The aim is to find which of 14 crystals of 5 elements has a transverse speed of sound of 3.41 km/s, within 0.09 km/s. The transverse speed of sound is calculated for one candidate at a time with SevenNet-0 in SevenNet.

The table below lists the volume per atom of each candidate as obtained in earlier calculations.

```
candidate,structure,volume per atom (Å³)
La3Y3TaNbO14,P1,14.412
ZnCd3HgTe4Se,C222,33.723
Hf2Ti2NbC2N3,Imm2,11.040
KEuHfNbO6,P4_2/mmc,13.790
ScAlGa4In2O12,P1,11.957
CaCdH2Cl2O2,P3m1,16.441
Mg2Zn2SiSnO8,C2/m,11.171
MgAg2GeSe2S2,Fmm2,24.853
NaTa2Ag3Sb2O12,R3,12.341
Ti4Pb2ClO9F,Cm,14.166
LuScTaNbO8,P2,12.380
Ga3InSb2AsP,Cm,27.376
Sr2Pd4BiAsP2,Amm2,21.080
K2Al2TeSO2,Pmm2,22.822
```

The choice was guided by a trend found in earlier results for crystals of 5 elements: where the volume per atom is larger, the transverse speed of sound is mostly lower. K2Al2TeSO2 is calculated first and gives 1.76 km/s. To raise the result, a candidate with a smaller volume per atom is selected: Mg2Zn2SiSnO8 (11.171 Å³), giving 3.39 km/s. The calculation for Mg2Zn2SiSnO8 gives 3.39 km/s, within the tolerance of the target. In total, two runs were made.